Objective: a band gap of 1.002 eV ± 0.020 eV for SiC (zinc blende), reached by adjusting the strain along [110] under uniaxial stress. Method: PBEsol+D3(BJ), run in SIESTA. Only 0, +1.2, +2.4 and +3.6 % are available as settings for the runs.

Starting at 0 %, the result is 1.241 eV. Setting +2.4 % was chosen next. The first run, at the end of the available range, had given a value above the target, which leaves only settings on one side. The run with +2.4 % gives 1.005 eV. +2.4 % gives 1.005 eV, which is within tolerance. The search is complete after two runs.